## Finding the number of layers that gives WSe2 (P6_3/mmc) its wanted ionisation energy

The aim is to find the number of layers at which WSe2 (P6_3/mmc) attains an ionisation energy of 5.085 eV, to within 0.010 eV. Calculations with rVV10 in Quantum ESPRESSO provide the answer. We restrict the runs to 1, 2, 3 and 4 layers, and no intermediate settings are computed.

The first run, at 1 layer, gives 5.301 eV.

With the first run at the edge of the range and its value too high, every remaining candidate lies on one side. The search turns to 3 layers and obtains 5.080 eV. This meets the target of 5.085 eV within the tolerance, so no further runs are needed.